The share of S replaced by Se needed for a target formation energy in Sb2S3 (single layer)

Goal: find the share of S replaced by Se that brings the formation energy of Sb2S3 (single layer) to -0.213 eV/atom, give or take 0.002 eV/atom. Method: PBEsol, code: GPAW. The setup allows runs at 0, 16.7, 50, 83.3 and 100 % and at nothing in between.

Starting point: 83.3 %, which gives -0.223 eV/atom. Too low, but one point says nothing about the direction. A second run at 16.7 % gives -0.251 eV/atom.

We moved in the wrong direction. The next run is at 100 %, on the other side, and gives -0.212 eV/atom. That meets the target of -0.213 eV/atom within the tolerance, so no further runs are needed. The setting that would give exactly -0.213 eV/atom lies, by interpolation, near 98.5 %.